Calculations with r2SCAN in VASP 6.6.1 were used to find the biaxial strain in the (0001) plane at which GaInP2 (P3m1) attains a density of 4.57 g/cm³, within 0.01 g/cm³. Results can be obtained at -1.5, -0.75, 0, +0.75 and +1.5 %, and at no other settings.

A first run was made at 0 % and gave 4.46 g/cm³. Because stretching a crystal usually lowers its density, a value that is too low indicates on which side the next setting should lie. Accordingly, -0.75 % was tried, with a result of 4.51 g/cm³.

A linear estimate from the last two runs places the target near -1.65 %. The run was made at -1.5 %, the closest setting available, and gave 4.57 g/cm³. The value agrees with the target of 4.57 g/cm³ within the tolerance, and the search was therefore stopped after three runs.

A complete list of the runs, arranged in order of execution, is given in the following table.

| strain (%) | density (g/cm³) |
|---|---|
| 0 | 4.46 |
| -0.75 | 4.51 |
| -1.5 | 4.57 |